Using HSE06@PBE in GPAW, we look for the biaxial strain in the (010) plane that brings the minimum direct gap of Si2GeO6 (C222) to 6.662 eV, with a tolerance of 0.007 eV. The atomic positions and cell shapes were relaxed in advance, using r2SCAN. The available settings are limited to -2, -1, 0, +1 and +2 %.

Our first try is at 0 %, which gives 6.711 eV.
That is too high, and a single run doesn't tell us which way to go, so a second run is made at +2 %. It gives 6.588 eV.
A straight line through the last two runs reaches the target at about +0.8 %. The nearest setting available is +1 %, which gives 6.662 eV.
The search is complete after three runs. The setting +1 % gives 6.662 eV, which meets the target of 6.662 eV.

For reference, here are all of these runs again, in the order they were carried out.

| strain (%) | minimum direct gap (eV) |
|---|---|
| 0 | 6.711 |
| 2 | 6.588 |
| 1 | 6.662 |